**In search of the right pressure: the lattice parameter c of ZrHf2Se4S2 (Cm)**

For ZrHf2Se4S2 (Cm), I searched for the pressure that sets its lattice parameter c to 8.56 Å, within 0.02 Å, using r2SCAN+D3(BJ) in VASP. Only the following settings could be computed: 0, 2, 4 and 8 GPa.

My first run, at 0 GPa, gives 8.86 Å. So far the value was too high. It is well established that pressure usually shortens the lattice parameters, so the next setting to try was 2 GPa, and it gave 8.67 Å. A straight line through the last two runs reaches the target at about 3.2 GPa. The nearest setting available is 4 GPa, and it gives 8.55 Å. That result lies within the tolerance, so three runs were all it took.